# Setting the band gap of Li2O (antifluorite) through the share of Li replaced by K

For Li2O (antifluorite), the aim is to find the share of Li replaced by K at which the band gap becomes 3.09 eV, within 0.02 eV. This was done with HSE06, using the unnamed plane-wave code. Keep in mind that we can run it at 0, 12.5, 62.5, 87.5 and 100 %, and at no other setting.

The first setting tried was 62.5 %, and it gave 3.46 eV.

This is above the target, but a single run doesn't show which way to move. A second run at 0 % gave 6.66 eV.

That went the wrong way. The next setting was 87.5 %, on the other side, and it gave 3.14 eV.

The result moved towards the target but didn't reach it, so I went on to 100 %, which gave 3.09 eV.

This result is close enough to 3.09 eV, so no further runs are needed. The search took four runs in total.